At which biaxial strain in the (010) plane does the in-plane stress of SiGe (Cm) come to -1.6 GPa, within 0.3 GPa? This is determined by calculations with r2SCAN in VASP. Only -1.6, -0.8, +0.8 and +1.6 % are available as settings for the runs.

Starting at -1.6 %, the result is -3.3 GPa. The result so far is too low, and more stretching needs more tensile stress. On that basis the search continues with -0.8 %, which returns -1.6 GPa. This is within tolerance of the target, and the search ends.